The aim is to determine at which biaxial strain in the (100) plane the band gap of HfSn3S8 (C2/m) reaches 0.93 eV, within 0.01 eV. This is addressed with calculations at the r2SCAN+D3(BJ) level in VASP 6.6.1. Calculations are available only at 0, +0.5, +1 and +1.5 %.

The first run, at +1 %, gives 0.82 eV. The value is lower than the target. To establish which way to proceed, a second calculation is performed at +1.5 %, which yields 0.77 eV. A linear estimate from the last two runs places the target at about -0.10 %. The run is made at 0 %, the nearest available setting, and gives 0.93 eV. This is within the tolerance of the target, and the search ends here.